Which of 12 crystals of space group Imma has a bulk modulus of 202.38 GPa, within 7.00 GPa? I calculate the bulk modulus with PBE in the unnamed plane-wave code, one candidate at a time.

From earlier calculations I already have the mean nearest-neighbour distance for every candidate:

```
candidate  mean nearest-neighbour distance (Å)
Cd2AgCCl                                 2.460
MgZnSnO4                                 2.029
In2SiGeO7                                1.912
Mg2SnO4                                  2.041
ScZnGaO4                                 2.027
ZnCdSiS4                                 2.379
ZrSnS4                                   2.576
CrAlCdS4                                 2.444
GaInCdO4                                 2.084
ZrPtS4                                   2.458
ZrHfSi2S2                                2.605
TiNbN2                                   2.148
```

For crystals of space group Imma, earlier results link a larger mean nearest-neighbour distance to a lower value of bulk modulus in most cases. I pick candidates with this in mind. I start with MgZnSnO4, which gives 144.51 GPa. Too low, so I move to a smaller mean nearest-neighbour distance and pick In2SiGeO7 (1.912 Å). The result is 205.97 GPa. This is the crystal I was looking for, so the search ends here.